**Pressure needed for a given lattice parameter c in Y2GaInO6 (R3)**

This entry records a search for the pressure at which Y2GaInO6 (R3) attains a lattice parameter c of 14.02 Å to within 0.04 Å, using PBEsol in Quantum ESPRESSO. Calculations for this entry are available only at 0, 4, 8, 12 and 16 GPa.

The first run, at 0 GPa, gives 14.58 Å.

Given that pressure usually shortens the lattice parameters, a result that is too high calls for a move toward 4 GPa. The run there gives 14.39 Å.

Taking a straight line through the previous two runs, the target falls at about 11.8 GPa, and the closest setting that can be used, 12 GPa, produces 14.02 Å.

With this the result falls inside the tolerance, so no further runs are needed.

The following table gathers all of these runs in the order in which they were carried out.

\begin{tabular}{lr}
\hline
pressure (GPa) & c (Å) \\
\hline
0 & 14.58 \\
4 & 14.39 \\
12 & 14.02 \\
\hline
\end{tabular}